**V (bcc): density as controlled by pressure**

The aim is to find the pressure at which V (bcc) has a density of 6.459 g/cm³ (tolerance 0.030 g/cm³). Calculations were run with PBE in VASP 6.6.1. The available settings are limited to 0, 5, 10 and 20 GPa.

A first calculation at 10 GPa returns 6.606 g/cm³. It is known that pressure raises the density. As the value at this point was too high, 5 GPa was chosen next and returned 6.451 g/cm³.

The value is accepted, being within the tolerance, and the search ends. By interpolation, the value of exactly 6.459 g/cm³ corresponds to roughly 5.26 GPa.